# Finding the share of Al replaced by B that gives AlAs (zinc blende) a target density

We want the density of AlAs (zinc blende) to come to 4.12 g/cm³, give or take 0.07 g/cm³, and we look for the share of Al replaced by B that does this. Each run is a PBEsol calculation in VASP. Only 0, 25, 50, 75 and 100 % can be chosen as settings for a run.

Our first calculation is at 0 %. It gives 3.69 g/cm³.

With the first run at one end of the range giving too low a value, the search can only continue toward the other end. The next step is 50 %, which yields 4.32 g/cm³.

Fitting a straight line through the last two results gives about 34 %. The next run is at 25 %, as close as we can get, and it gives 3.98 g/cm³.

Here the search ends without a match. The results for 25 % and 50 % lie on either side of 4.12 g/cm³, and both are outside the tolerance. The better of the two is 25 %, at 3.98 g/cm³. Linear interpolation puts the target at about 35 %.

The following table summarises the runs discussed so far, from first to last.

| share replaced (%) | density (g/cm³) |
|---|---|
| 0 | 3.69 |
| 50 | 4.32 |
| 25 | 3.98 |